Goal: an electron affinity of 3.619 eV (tolerance 0.030 eV) for MgVO3 (Cmcm), by adjusting the thickness of a film with (010) faces. Method: r2SCAN in the unnamed plane-wave code. In this setup, runs are possible only at 5.1, 10.1, 15.2 and 20.3 Å.

At 5.1 Å, the first result was 3.244 eV. I started at the end of the available range and got a value that was too low. That leaves only the settings on one side, and I continued with 10.1 Å, which gave 3.631 eV. The result lies within the tolerance of the target, so no further runs are needed.